Adjusting pressure to bring TiMnO3 (R3c) to a target volume per atom

For TiMnO3 (R3c) I look for the pressure that brings the volume per atom to 10.627 Å³, give or take 0.020 Å³, using rigid-ion Morse in LAMMPS 22 Jul 2025. The settings available to me are 0, 2, 4 and 8 GPa, and no others.

First run at 4 GPa: 10.524 Å³.

The last result is too low, and pressure lowers the volume per atom. I therefore chose 0 GPa as the next setting. Result: 10.752 Å³.

A straight line through the last two runs reaches the target at about 2.2 GPa. The nearest available setting is 2 GPa, which gives 10.635 Å³.

That is inside the tolerance, and I need no further runs.